To find which of 13 crystals that contain nitrogen reaches an effective hole mass of 0.639 mₑ to within 0.010 mₑ, candidates were calculated in turn using r2SCAN as implemented in VASP. The candidates and their band gap, as known from earlier calculations, are set out below.

```
candidate   structure  band gap (eV)
Y3Ga4N7          C2/m          2.000
YAlN2          P4/mmm          0.958
Sc2BN3          P-3m1          0.471
YHfNO2           Pmma          1.304
YAl2InN4         P2/m          1.972
Al3In5N8         P3m1          0.900
AlB3N4          P-43m          4.161
ScAl2GaN4      P4/mmm          1.231
Sc2Al3GaN6       Amm2          2.088
ScGa2In3N6         C2          1.362
Ca3SbN          Pm-3m          0.724
ScInN2           Amm2          1.194
Ga3InN4           R3m          0.910
```

In earlier results for crystals that contain nitrogen, the band gap and the effective hole mass mostly rise together, and this relation guided which candidate came next.

The first candidate is YHfNO2, whose effective hole mass comes out as 0.514 mₑ.

The value being too low, the search turns to Sc2Al3GaN6, which has a larger band gap (2.088 eV). Its calculated value is 0.474 mₑ.

The outcome for Sc2Al3GaN6 runs counter to the expected trend, so the band gap cannot be the sole guide. As the value is below the target, AlB3N4 is chosen next for its larger band gap of 4.161 eV, and it gives 0.638 mₑ.

Its result meets the target of 0.639 mₑ within the tolerance, which identifies it as the crystal sought.